Out of 10 crystals that contain sodium, the search looks for one with a Debye temperature of 281 K ± 20 K. Each candidate is calculated in turn with SevenNet-0 in SevenNet.

Values of volume per atom from earlier calculations are available for all candidates and are shown here.

| candidate | volume per atom (Å³) |
|---|---|
| NaInF4 (R-3m) | 13.386 |
| BaNaTi2O6 (P4/mmm) | 12.496 |
| NaLaTi2O6 (Fm-3m) | 11.883 |
| NaAlTe2 (P3m1) | 35.492 |
| K2Na3CuSb2 (R3m) | 30.326 |
| NaLiH4Cl2O2 (Cmcm) | 13.054 |
| Na2TaSbO6 (P2_1/c) | 11.937 |
| NaPbO2 (P4/mmm) | 14.175 |
| NaLaSn2O6 (Imm2) | 13.316 |
| Na3Li4AgS4 (P-43m) | 19.592 |

The choice of candidate is guided by earlier results for crystals that contain sodium: where the volume per atom is larger, the Debye temperature is mostly lower.

NaAlTe2 is taken first. Its Debye temperature comes out as 114 K.

Since the result is below target, K2Na3CuSb2 is chosen for its smaller volume per atom of 30.326 Å³. It gives 153 K.

A linear estimate from the last two results places the target near a volume per atom of 13.371 Å³. The closest remaining candidate is NaInF4, at 13.386 Å³, which yields 313 K.

On a straight line through the last two points, the target corresponds to a volume per atom of approximately 16.774 Å³. The nearest remaining crystal, NaPbO2 (14.175 Å³), gives 341 K.

The result for NaPbO2 moved away from the target, contrary to the rule of thumb. The volume per atom therefore does not determine the outcome alone. As the result exceeds the target, the next candidate should have a larger volume per atom. Na3Li4AgS4, with 19.592 Å³, yields 281 K.

This value lies within the tolerance, which identifies the crystal sought. The search stops after five runs.